This brief seeks the share of Cd replaced by Ca that brings the mean nearest-neighbour distance of CdO (rock salt) to 2.3584 Å within 0.0020 Å, using PBEsol in GPAW. Only the following settings can be calculated: 0, 25, 50 and 75 %.

At 75 %, the first result is 2.3751 Å.

The search began at one end of the range, where the value came out too high. Moving to the only side left, 50 % gives 2.3586 Å.

That is close enough to 2.3584 Å, and the search finishes here.